## Finding the share of Ga replaced by B that gives GaN (zinc blende) a wanted volume per atom

At which share of Ga replaced by B does the volume per atom of GaN (zinc blende) reach 8.310 Å³, within 0.300 Å³? This is answered with r2SCAN calculations in VASP. The available settings are 0, 25, 50, 75 and 100 %. Runs at other values are not possible.

A first calculation at 75 % gives 7.181 Å³. The value is below the target. With a single point the direction is not yet known, so we try 25 % next and get 9.832 Å³. From the last two results, a straight line meets the target at roughly 54 %. The run at 50 %, the closest available, gives 8.424 Å³. That is close enough to the target 8.310 Å³, and the search ends after three runs.